## Shortest interatomic distance of MoSi2 (I4/mmm) as a function of uniaxial strain along z

PBE calculations in the unnamed code locate the uniaxial strain along z that gives MoSi2 (I4/mmm) a shortest interatomic distance of 2.630 Å, within 0.001 Å. We can run calculations only at -3, -2.5, -2, -1.5, -1, -0.5, 0, +0.5, +1, +1.5, +2, +2.5 and +3 %.

We start at -3 % and obtain 2.527 Å. The current result is too low, and stretching a crystal usually moves its atoms apart. The search therefore tries 0 % next and obtains 2.597 Å. The straight line through the two latest runs hits the target at about +1.41 %. We take +1.5 %, the nearest setting, and obtain 2.627 Å.

The step helps but does not reach the target. The next run, at +2.5 %, gives 2.633 Å. From the last two runs, a linear estimate gives about +2.00 %. The closest setting is +2 %, and it gives 2.630 Å. That result meets the tolerance, and the search ends after five runs.